Question: at which biaxial strain in the (001) plane does the strain normal to the plane of Sc5AlN6 (C2/m) reach 1.183 %, within 0.100 %? Calculations with PBE in VASP 6.6.1 answer it. Runs are possible only at the following settings: -2, -1, +1 and +2 %.

Starting at -1 %, the result is 0.552 %. The result so far is too low. As a crystal that is stretched in a plane usually gets thinner across it, the search moves to -2 %, which yields 1.133 %. This matches the target of 1.183 % within the tolerance, so the search ends after two runs.